The density of Zn2CdHgSe4 (P3m1) and the biaxial strain in the (11-20) plane needed to hit the target

To see where the density of Zn2CdHgSe4 (P3m1) comes to 5.927 g/cm³ within 0.009 g/cm³, I varied the biaxial strain in the (11-20) plane and calculated each case with PBE in VASP. Of all the settings, only -1, 0, +1 and +2 % are open to me for runs.

I started at 0 % and got 5.870 g/cm³. The value so far was too low. Since stretching a crystal usually lowers its density, I knew which side to go to, and the next run at -1 % gave 5.930 g/cm³. This is close enough to 5.927 g/cm³, and the search ended with that run.